**Determining the biaxial strain in the (111) plane that yields a target volume per atom in CaS (rock salt)**

Calculations with r2SCAN in VASP are used to find the biaxial strain in the (111) plane at which the volume per atom of CaS (rock salt) matches 23.17 Å³, with a tolerance of 0.04 Å³. Runs were possible at -0.8, 0, +0.8 and +1.6 % only, and the discussion below is confined to these settings.

Beginning at -0.8 %, the first run returns 22.96 Å³. At +0.8 %, the calculation gives 23.45 Å³. This setting was selected because the preceding value was too low and because stretching a crystal usually gives it more volume.

Drawing a straight line through the two most recent results, the target would be met at approximately -0.11 %. The calculation is therefore made at 0 %, the nearest available setting, and gives 23.20 Å³. The result agrees with the target of 23.17 Å³ to within the tolerance, so no further runs are required.

In summary, the complete sequence of runs is set out in the following table.

```
strain (%),volume per atom (Å³)
-0.8,22.96
0.8,23.45
0,23.20
```